Task: find the pressure that brings the volume per atom of BaAl4 (I4/mmm) to 23.30 Å³ (tolerance 0.08 Å³). Method: PET-OMat-S, program: UPET 0.3.1. Admissible settings: 0, 1, 2 and 4 GPa. No intermediate values can be computed.

The search begins at 0 GPa, where the value is 23.75 Å³. The current result is too high. It is known that pressure lowers the volume per atom. The search therefore moves to 1 GPa, which yields 23.31 Å³. This meets the target: at 1 GPa, the value is 23.31 Å³. The search took two runs.